At what pressure does BaSn2AsP (P4mm) reach a lattice parameter c of 6.2397 Å, to within 0.0200 Å? Calculations with r2SCAN in GPAW 26.7.0 can settle this. Only the following settings are available for the runs: 0, 1.5, 3 and 6 GPa.

I started at 0 GPa, which gives 6.4377 Å.

At this point the result is too high. The physics helps here: pressure usually shortens the lattice parameters. So 3 GPa is the sensible next step, and it returns 6.2294 Å. That meets the target within the tolerance, and the search ends here.